Using ABINIT 10.8.3 with PBE, we determined which share of Te replaced by S brings the density of In2Te3 (Imm2) to 4.108 g/cm³, allowing a deviation of 0.100 g/cm³. Runs are available at 0, 33.3, 66.7 and 100 % and at no other settings.

The initial setting of 100 % results in 3.862 g/cm³.
Since the first run was made at an extreme setting and the value obtained was too low, the remaining settings all lie on one side. Of these, 66.7 % is the next, and it gives 4.514 g/cm³.
Settings 66.7 % and 100 % are adjacent among those available, and the target of 4.108 g/cm³ lies between their results, yet neither result falls within the tolerance. The closer of the two is 100 %, with 3.862 g/cm³. A linear interpolation between the two results reaches the target at about 87 %.